Which of 10 crystals of space group C2/m has a density of 4.316 g/cm³ within 0.100 g/cm³? The density is calculated with PBE in the unnamed plane-wave code, one candidate at a time.

The table gives the known mean atomic mass of each candidate.

| candidate | mean atomic mass (u) |
|---|---|
| InAgO | 79.6 |
| LiCrO2 | 22.7 |
| FeSi | 42.0 |
| BiAs | 142.0 |
| TiNbMo2 | 83.2 |
| Sc4GaN5 | 32.0 |
| Mg4Zn3O7 | 29.0 |
| Ge3Bi2Te3Se3 | 114.1 |
| Sc3In2N5 | 43.5 |
| Nb3Ni8 | 68.0 |

Among crystals of space group C2/m, a higher mean atomic mass has mostly gone with a higher density in earlier results. The choice is guided by this.

1. Sc4GaN5 comes first and gives 4.747 g/cm³.
2. A lower mean atomic mass should lower the result, so LiCrO2 (22.7 u) is calculated next, giving 4.274 g/cm³.

This result is within tolerance of the target, so this is the crystal sought.